Which of 9 crystals of space group R32 has an effective electron mass of 1.03 mₑ, within 0.04 mₑ? We calculate the effective electron mass one candidate at a time with PBE in SIESTA 5.4.2.

The candidates and their minimum direct gaps, known from earlier calculations, are listed below.

```
candidate  minimum direct gap (eV)
ZrAl2PbO6                      2.8
LaIn2BO6                       1.1
MgHfAl2O6                      3.8
HfCdO3                         2.5
LaYAl2O6                       4.6
LuYAl2O6                       5.3
Ta2CuAgO6                      0.8
YInO3                          2.5
MgHfO3                         4.6
```

Among crystals of space group R32, a larger minimum direct gap has mostly gone with a larger effective electron mass in earlier results, which helped direct the search.

The first candidate is YInO3, whose effective electron mass comes out as 0.32 mₑ. This is too low, so a crystal with a larger minimum direct gap comes next: LuYAl2O6, whose minimum direct gap is 5.3 eV. It gives 1.01 mₑ. That places it within the tolerance, and the search concludes after two runs.